At which pressure does the lattice parameter b of H4C8N (P-1) reach 7.9492 Å, within 0.0200 Å? We answer this with r2SCAN+D4 calculations in the unnamed code. We can run calculations at 0, 1, 2 and 3 GPa, and at no other settings.

Our first run is at 0 GPa and gives 8.3244 Å. It is well established that pressure usually shortens the lattice parameters. With the current value too high, the sensible next choice is 2 GPa, and it yields 8.0313 Å.

A linear estimate through the two most recent results points to about 2.6 GPa. At 3 GPa, the nearest setting available, we get 7.9547 Å. The result falls within the tolerance, which completes the search in three runs.